Finding the pressure that gives Al2BN3 (P3m1) a target mean nearest-neighbour distance

This page tracks a search for the pressure that brings the mean nearest-neighbour distance of Al2BN3 (P3m1) to 1.7088 Å within 0.0008 Å, with each run done in GPAW at the PBEsol level. The settings open to us are 0, 2, 4, 6 and 8 GPa, and no runs are possible in between.

At 0 GPa, the first calculation yields 1.7215 Å. Our current value is too high. Physics points the way here: pressure usually brings the atoms closer together. Following that, we moved to 2 GPa and obtained 1.7172 Å. A linear estimate based on the last two runs suggests about 5.9 GPa, so the next run is at 6 GPa, which comes out at 1.7091 Å. That is close enough to the target of 1.7088 Å, and no further runs are needed.